### Which of the crystals that contain titanium has the wanted formation energy

The task is to pick from 8 crystals that contain titanium the one whose formation energy is -1.5832 eV/atom, to within 0.0600 eV/atom. Each candidate in turn is calculated with PBE+D3(BJ), using VASP 6.6.1.

Each candidate's mean nearest-neighbour distance, taken from earlier calculations:

| candidate | mean nearest-neighbour distance (Å) |
|---|---|
| TiBr3 (P-1) | 2.542 |
| Ti2SiO2 (I-4m2) | 1.968 |
| TiBeBi2O6 (P4mm) | 1.892 |
| Li2TiWF12 (R-3m) | 1.837 |
| Ti4Te2Se3S3 (Pm) | 2.510 |
| TiHgBi2O6 (P4mm) | 2.006 |
| Ti2As3P2Cl3 (Cm) | 2.317 |
| TiSn3Se4S4 (P3m1) | 2.595 |

Earlier results on crystals that contain titanium show mean nearest-neighbour distance and formation energy rising together in most cases. So a larger mean nearest-neighbour distance points to a higher formation energy. Ti2As3P2Cl3 is tried first. Its formation energy is -0.5761 eV/atom. This lies above the target. We move to a smaller mean nearest-neighbour distance and pick Ti2SiO2 (1.968 Å). It gives -1.5462 eV/atom. So this crystal is the one. The search took two runs.